For GePBr (P6_3mc), I searched for the pressure that gives a density of 4.74 g/cm³ within 0.02 g/cm³, using rev-vdW-DF2 in VASP. The setting can only take the values 0, 1, 2 and 3 GPa.

The initial calculation at 0 GPa gives 4.37 g/cm³. The last value is too low, and pressure raises the density. The next setting is therefore 1 GPa, with a result of 4.55 g/cm³.

From a linear estimate the target lies at about 2.1 GPa, so next is 2 GPa, the closest available. It gives 4.65 g/cm³. A straight line through the last two runs hits the target at about 2.9 GPa. The nearest available setting is 3 GPa, which gives 4.74 g/cm³. This meets the target within the tolerance. Total: four runs.